For InAgO2 (R-3m), the share of O replaced by S is sought at which the volume per atom comes to 20.04 Å³ within 0.50 Å³. The runs use r2SCAN in the unnamed plane-wave code. Calculations are available only at the following settings: 0, 25, 50, 75 and 100 %.

A first run is made at 50 %. It gives 17.65 Å³. This is too low, and one run does not show which way to go. A second run at 75 % gives 20.34 Å³. With this value inside the tolerance, the search is complete after two runs. An interpolation between the runs gives about 72.2 % for exactly 20.04 Å³.